A search among crystals of two elements for a wanted mean nearest-neighbour distance

The question is this. Which of 14 crystals of two elements has a mean nearest-neighbour distance of 2.551 Å, within 0.040 Å? The mean nearest-neighbour distance is calculated for one candidate at a time, with vdW-DF-cx in SIESTA. Each candidate is listed with its mean atomic mass, which is known beforehand.

```
candidate  structure  mean atomic mass (u)
RuSi           P2_13                  64.6
K3P         P6_3/mmc                  37.1
ZrSi            Cmmm                  59.7
ScN        rock salt                  29.5
PbSe       CsCl type                 143.1
SnO        rock salt                  67.4
PdAs2         I4/mmm                  85.4
La2O3          P-3m1                  65.2
PbSe       rock salt                 143.1
CF4             C2/c                  17.6
Sb2S3           R-3m                  67.9
Cu2Rh          P-3m1                  76.7
CaF2        fluorite                  26.0
HfTe2      CdI2 type                 144.6
```

Earlier results for crystals of two elements show a pattern. Those with a higher mean atomic mass mostly have a larger mean nearest-neighbour distance. This guides the choice of candidates.

1. We begin with La2O3. The result is 2.433 Å.
2. The value is too low. A higher mean atomic mass is called for, so Cu2Rh comes next (76.7 u). The result is 2.542 Å.

This is the crystal we were looking for.